Among 13 crystals of space group I4/mmm, which one has a shear modulus close to 68.32 GPa? We accept anything within 5.00 GPa. Each run is a PET-OMat-S calculation in UPET 0.3.1.

Earlier calculations already give the mean nearest-neighbour distance for each candidate. The table shows them.

| candidate | mean nearest-neighbour distance (Å) |
|---|---|
| Ni2RuSi6 | 2.37 |
| HfBe12 | 2.18 |
| Li3AuCl4 | 2.58 |
| Fe2CoPt5 | 2.72 |
| Ni8W | 2.51 |
| TiW2 | 2.72 |
| HfTaGe | 2.75 |
| ThCr2Si2 | 2.57 |
| Zr2Hf3N5 | 2.25 |
| ThRu2Ge2 | 2.63 |
| Ti2TaNbAl4Ru8 | 2.65 |
| Cs5Cd2As3 | 3.42 |
| CaMnSb2 | 2.91 |

For crystals of space group I4/mmm, a larger mean nearest-neighbour distance mostly goes with a lower shear modulus. That is what earlier results show. So it guides which candidate we pick.

The search begins with HfBe12. Its shear modulus is 130.25 GPa. Too high. We move to Ti2TaNbAl4Ru8, whose mean nearest-neighbour distance is larger at 2.65 Å. That gives 99.76 GPa. The result is too high, so the next mean nearest-neighbour distance should be larger. CaMnSb2 has 2.91 Å. It gives 19.31 GPa. Use the last two results for a linear estimate. It gives a mean nearest-neighbour distance near 2.75 Å. The best match left is HfTaGe, at 2.75 Å, which gives 72.70 GPa. This is close enough to 68.32 GPa. So this crystal is the one we wanted.